The question for Na2CO3 (C2/m) is at which biaxial strain in the (001) plane its volume per atom reaches 11.793 Å³, within 0.020 Å³. We answer it with PBE calculations in VASP. It is worth keeping in mind that the runs are limited to a fixed set of settings, namely -1.5, -0.75, 0, +0.75 and +1.5 %.

At 0 %, the starting point, the result is 11.971 Å³. As stretching a crystal usually gives it more volume, and the present value is too high, the search moves towards -0.75 %. With this setting we obtain 11.883 Å³. A straight line through the last two runs reaches the target at about -1.52 %. The nearest setting available is -1.5 %, which gives 11.799 Å³. Since this lies within the tolerance, no further runs are needed. In total the search took three runs.